I am searching for the strain along [1-100] under uniaxial stress that brings the maximum zone-centre phonon frequency without LO shift of MgHgTeSe (R3m) to 257.3 cm⁻¹, within 0.4 cm⁻¹. Each run is a PBEsol calculation in VASP. The settings open to me are -4.5, -3, -1.5 and 0 %, and nothing else.

Starting at 0 %, I get 248.3 cm⁻¹.

My starting point was already at the end of the range, and the result there was too low. That leaves only one direction to go, so the next run was -1.5 %, which gave 251.7 cm⁻¹.

By a straight line through the last two results, the target lies at about -4.0 %. I ran the nearest setting, -4.5 %, and got 257.0 cm⁻¹.

Close enough to 257.3 cm⁻¹. Search done.